Selection from crystals of space group Cm that contain nitrogen by density

Which of 8 crystals of space group Cm that contain nitrogen has a density of 5.8 g/cm³ within 0.2 g/cm³? To answer this, the density was calculated candidate by candidate using PBEsol in the unnamed plane-wave code.

For all candidates, the mean atomic mass is already known and is given in the following table.

```
candidate      mean atomic mass (u)
ZrTa2Nb3N6                    67.99
B6AsN5                        17.48
Ta3Nb4VC6N2                   66.59
YGa3N4                        44.26
In5AsP2N2                     73.90
ScGa2B3N6                     25.07
Cr2WMo5N8                     54.98
Na2LiSc3N3Cl3                 28.01
```

Among crystals of space group Cm that contain nitrogen, a higher mean atomic mass has mostly gone with a higher density in earlier results, and the selection was made accordingly.

Starting with Ta3Nb4VC6N2, the density comes out as 10.2 g/cm³. This is above the target, so a crystal with a lower mean atomic mass was chosen next: Na2LiSc3N3Cl3, whose mean atomic mass is 28.01 u. It gives 3.0 g/cm³. From a straight line through the previous two results, the target corresponds to a mean atomic mass of about 43.01 u. YGa3N4, at 44.26 u, is nearest among those left. Its result is 5.7 g/cm³. This crystal is the one sought, and the search ends after three runs.